I looked for a crystal among 12 crystals that contain silicon with an elastic constant C11 of 180.38 GPa, give or take 8.00 GPa. Each candidate was calculated in turn with SevenNet-l3i5 in SevenNet 0.13.0. The table below gives the mean nearest-neighbour distance of each candidate, taken from earlier calculations.

```json
[
  {"candidate": "CoRu2Si6 (P-3m1)", "mean nearest-neighbour distance (Å)": 2.359},
  {"candidate": "Ca6SiSnO2 (P4/mmm)", "mean nearest-neighbour distance (Å)": 2.587},
  {"candidate": "Zr4SiO10 (R-3m)", "mean nearest-neighbour distance (Å)": 2.100},
  {"candidate": "MgNi4Si (P-6m2)", "mean nearest-neighbour distance (Å)": 2.352},
  {"candidate": "Co3IrSi3Ge (R3)", "mean nearest-neighbour distance (Å)": 2.339},
  {"candidate": "OsSi (P2_13)", "mean nearest-neighbour distance (Å)": 2.383},
  {"candidate": "Ru5Si4Ge (R-3m)", "mean nearest-neighbour distance (Å)": 2.517},
  {"candidate": "Hf3Ti3Si2C4 (P3m1)", "mean nearest-neighbour distance (Å)": 2.292},
  {"candidate": "GaFe2Ag4Si (R-3m)", "mean nearest-neighbour distance (Å)": 2.745},
  {"candidate": "Co2NiMoSi8 (R3m)", "mean nearest-neighbour distance (Å)": 2.323},
  {"candidate": "BaSiO3 (cubic perovskite)", "mean nearest-neighbour distance (Å)": 2.078},
  {"candidate": "Si5Sn7 (P3m1)", "mean nearest-neighbour distance (Å)": 2.628}
]
```

Earlier results for crystals that contain silicon show that those with a larger mean nearest-neighbour distance mostly have a lower elastic constant C11. I used this to guide the choice.

1. The first candidate is Co3IrSi3Ge, and its elastic constant C11 comes out as 236.67 GPa.
2. That is too high, so next is a crystal with a larger mean nearest-neighbour distance: OsSi, with 2.383 Å. It gives 185.93 GPa.

This is the crystal I was looking for, so the search ends here.